**Locating a wanted formation energy among crystals of space group I4_1md**

Which of 9 crystals of space group I4_1md reaches a formation energy of −0.797 eV/atom, within 0.080 eV/atom? To answer this, the formation energy is calculated with r2SCAN in the unnamed plane-wave code, one candidate after another. For each of the candidates, the volume per atom is known from previous calculations, as summarised in the table that follows.

| candidate | volume per atom (Å³) |
|---|---|
| LaGaGe | 23.4 |
| LuAgSeS | 22.3 |
| TaCrO4 | 10.9 |
| HfSnO4 | 12.4 |
| Ti4CO | 12.6 |
| Au2BrCl | 27.6 |
| GaIrO4 | 10.3 |
| WSiO4 | 9.4 |
| HfTiO4 | 11.5 |

For crystals of space group I4_1md, earlier results indicate that a larger volume per atom mostly comes with a higher formation energy. This relation is used to direct the search. The first crystal calculated is LuAgSeS, which gives −1.417 eV/atom. The result is too low, so a candidate with a larger volume per atom is needed, and Au2BrCl, at 27.6 Å³, gives −0.281 eV/atom. A linear estimate from the two latest results gives a volume per atom of about 25.2 Å³ for the target, and LaGaGe, which at 23.4 Å³ comes nearest among the remaining crystals, gives −0.851 eV/atom. The search therefore ends with this crystal, which matches the target of −0.797 eV/atom after three runs.